Choosing the biaxial strain in the (001) plane that gives Mn3Ga2Co6Si (I4/mmm) its target in-plane stress

We seek the biaxial strain in the (001) plane at which Mn3Ga2Co6Si (I4/mmm) has an in-plane stress of 1.214 GPa (tolerance 0.300 GPa). The in-plane stress is calculated with PBEsol, using VASP 6.6.1. We may carry out runs at -1, -0.5, +0.5 and +1 % and at no intermediate or additional settings.

Starting at −0.5 %, the calculation gives −1.289 GPa. At present the value is too low. It is known that more stretching needs more tensile stress, so the search moves to +1 %. This gives 2.500 GPa. A linear estimate from the last two runs puts the target near +0.49 %. We take the closest setting, +0.5 %, and obtain 1.268 GPa. That lies within the tolerance, and the search is complete after three runs.